Among 9 crystals that contain copper, one with a formation energy of -0.39 eV/atom, within 0.02 eV/atom, is sought. Candidates are calculated one at a time with PW91 in SIESTA. The candidates and their known mean atomic mass are as follows:

| candidate | structure | mean atomic mass (u) |
|---|---|---|
| CuPt | WC type | 129.3 |
| TiAl2Cu | P4/mmm | 41.3 |
| Al4Ni3Cu2Pt | P3m1 | 60.6 |
| RbLaCuO3 | Imm2 | 56.0 |
| CuAgHg | Imma | 124.0 |
| Cu9Pt2Rh | P4/mmm | 88.7 |
| CdCu4S5 | R3m | 52.7 |
| Cu2AuAsTe4 | P-42m | 113.7 |
| CuO | P4_2/mmc | 39.8 |

For crystals that contain copper, earlier results link a higher mean atomic mass to a higher formation energy in most cases, which guides the choice of candidate.

The search starts with CuO: -0.59 eV/atom. The value is too low, so CdCu4S5 is tried next for its higher mean atomic mass of 52.7 u. It gives -0.27 eV/atom. A linear estimate from the last two results points to a mean atomic mass of about 47.9 u. The nearest remaining candidate is TiAl2Cu, at 41.3 u, which gives -0.40 eV/atom. Being close enough to -0.39 eV/atom, this crystal ends the search.